Our aim is a transverse strain of 0.809 % for HfTi3C2N2 (Pmm2), within 0.080 %. The setting to vary is the strain along [010] under uniaxial stress, and each run is a GFN1-xTB calculation in tblite. Runs can be done at -3, -1.5, +1.5 and +3 %, but not at any setting in between or beyond.

The first run, at +3 %, gives −0.728 %. The value we have is too low, and we know that a crystal that is stretched in one direction usually shrinks across it. That points us to −1.5 %. This run gives 0.408 %. A linear estimate from the last two runs points to about −3.1 %. We use −3 %, the nearest setting we can run, and obtain 0.854 %. That meets the target of 0.809 %. The search is complete after three runs.